Which of the 12 crystals of two elements has a volume per atom within 0.90 Å³ of 12.38 Å³? I calculated the candidates in turn with r2SCAN+rVV10, using the unnamed code. The mean atomic mass is already known for all candidates:

```
candidate           mean atomic mass (u)
PbTe (rock salt)                  167.40
Nb2O5 (C2/m)                       37.97
Hf2S (P6_3/mmc)                   129.68
PbS (rock salt)                   119.63
MoTe2 (P6_3/mmc)                  117.05
NiTe2 (CdI2 type)                 104.63
NaF (rock salt)                    20.99
K2S (antifluorite)                 36.75
BaH2 (P-3m1)                       46.45
BP (zinc blende)                   20.89
PbO (P4/nmm)                      111.60
CaO (rock salt)                    28.04
```

Earlier results for crystals of two elements show that those with a higher mean atomic mass mostly also have a larger volume per atom, and this is used to guide the choice of candidates.

For the first candidate, Hf2S, the volume per atom comes out as 19.19 Å³. That is too high, so the next candidate should have a lower mean atomic mass: NiTe2, at 104.63 u. It gave 22.61 Å³. This result for NiTe2 runs against the expected trend, so the mean atomic mass cannot be relied on entirely. Since the result is above the target, I chose a crystal with a lower mean atomic mass, namely K2S (36.75 u), which gave 33.20 Å³. The rule of thumb failed for K2S, whose result lies further from the target. Clearly the mean atomic mass is not the only influence. Since the result is above the target, I chose a crystal with a lower mean atomic mass, namely BP (20.89 u), which gave 11.63 Å³. That matches the target of 12.38 Å³, so this crystal is the one looked for.